Aim: find which of 13 crystals of four elements reaches a shear modulus of 33 GPa, give or take 3 GPa. Method PBE, program unnamed, one crystal at a time. The formation energy of every candidate is known from earlier calculations. I list them here.

\begin{tabular}{lrr}
\hline
candidate & structure & formation energy (eV/atom) \\
\hline
KBa4Bi3O & I4/mcm & -1.27 \\
Rb4BrClF2 & P4/m & -2.19 \\
ScAlIn2O6 & R3 & -2.33 \\
Na4MgTe2Br2 & I4/mmm & -1.10 \\
ZrHfGe2O8 & C222 & -2.42 \\
HfCd2SnO6 & R3 & -1.92 \\
Li2Ag2SO & Immm & -0.85 \\
Cd3Hg2Se2S3 & R3m & -0.45 \\
GaInSbAs & I2\_12\_12\_1 & -0.19 \\
AlInCdO4 & R3m & -1.85 \\
NaLaTi2O6 & P4/mmm & -3.03 \\
ZnAlTlO4 & R3m & -1.64 \\
NaYZr2O6 & Fm-3m & -2.89 \\
\hline
\end{tabular}

Earlier results for crystals of four elements show that those with a higher formation energy mostly have a lower shear modulus. I use this to choose the next candidate.

For ZrHfGe2O8, the first candidate, the shear modulus is 56 GPa. Too high, so next a crystal with a higher formation energy: ZnAlTlO4, at −1.64 eV/atom. It gives 50 GPa. Since the value is too high, I pick Na4MgTe2Br2, whose formation energy is higher at −1.10 eV/atom. Result: 13 GPa. Taking the last two results as a straight line, the target lies at a formation energy near −1.39 eV/atom, so I calculate KBa4Bi3O (−1.27 eV/atom) next: 15 GPa. No match found. I made four runs in total. The data so far and the search rule suggest the crystal should have a formation energy from −1.64 eV/atom to −1.27 eV/atom, but every candidate left untried falls outside that range. The closest was ZnAlTlO4 (50 GPa).